### Hunting for a particular density among crystals with the cubic Laves structure

We look for a crystal with a density of 7.57 g/cm³, within 0.30 g/cm³, among 13 crystals with the cubic Laves structure, calculating one candidate after another with PBEsol in GPAW.

The mean atomic mass of each candidate is already known, and is listed below.

```
candidate  mean atomic mass (u)
BaPt2                       176
YRh2                         98
Li2Mg                        13
TiV2                         50
HfAl2                        77
TaV2                         94
BeCu2                        45
NaAu2                       139
CsBi2                       184
ZrCr2                        65
SrCo2                        68
CaIr2                       142
NbRu2                        98
```

Among crystals with the cubic Laves structure, a higher mean atomic mass has usually gone hand in hand with a higher density. That pattern steers the search.

We start with TiV2, which gives 5.72 g/cm³.

To bring the value up, the next choice has a higher mean atomic mass: HfAl2, at 77 u, giving 7.56 g/cm³.

With that result, the search has found its crystal, after two runs.